### Solving for the pressure at which H4CSN2 (Pnma) reaches a target change in volume per atom

The target is a change in volume per atom of -25.121 % for H4CSN2 (Pnma), within 0.700 %. The setting to vary is the pressure. Each run uses r2SCAN+D4 in the unnamed code. Only the following settings can be computed: 2, 4, 6 and 8 GPa.

A run at 4 GPa comes first. It returns -17.486 %. The value is too high. With one run, the direction is unclear. We add a run at 8 GPa, with result -24.778 %. This is within the tolerance. The search ends.